This workflow looks for the share of Ge replaced by Sn that brings the volume per atom of GeSe2 (I-42d) to 29.236 Å³, allowing a deviation of 0.200 Å³, and answers the question with WC calculations in SIESTA. Calculations are limited to a fixed set of settings, namely 0, 25, 50, 75 and 100 %.

Starting at 75 %, the workflow obtains 30.110 Å³. As the result is too high and the direction of change is not yet known, the workflow tries 25 % next and obtains 28.566 Å³. From the last two points, a linear estimate places the target at roughly 47 %. The run at 50 %, the closest setting on offer, returns 29.319 Å³. This result lies within the tolerance around the target of 29.236 Å³, so the search stops here after three runs.